### Thickness of a film with (111) faces as a route to a target mean nearest-neighbour distance in Ti2Ni (antifluorite)

Calculations with PET-OMat-S in UPET 0.3.1 are used to find the thickness of a film with (111) faces at which Ti2Ni (antifluorite) has a mean nearest-neighbour distance of 2.490 Å. A deviation of up to 0.001 Å is accepted. The search is limited to the settings 6.7, 10, 13.3 and 16.7 Å, since runs are possible there and nowhere else.

At 16.7 Å, the first value is 2.508 Å. An end setting was tried first, and the value it gave lies above the target. The remaining candidates are therefore all on one side. 10 Å is next and yields 2.502 Å.

That step went the right way, though not far enough. A run at 6.7 Å, further in the same direction, gives 2.490 Å. This is within the tolerance, and the search ends after three runs.